# Finding the biaxial strain in the (0001) plane at which SiC (P3m1) reaches a target density

Question: at which biaxial strain in the (0001) plane does the density of SiC (P3m1) reach 3.211 g/cm³, within 0.009 g/cm³? Calculations with PBE+D3(BJ) in CP2K 2026.2 answer it. Runs are possible only at -1.5, -0.75, 0, +0.75 and +1.5 %.

The first try uses -0.75 % and yields 3.168 g/cm³.

The current result is too low. It is known that stretching a crystal usually lowers its density. This points to -1.5 %, which gives 3.212 g/cm³.

This lies within the tolerance, so the search ends after two runs.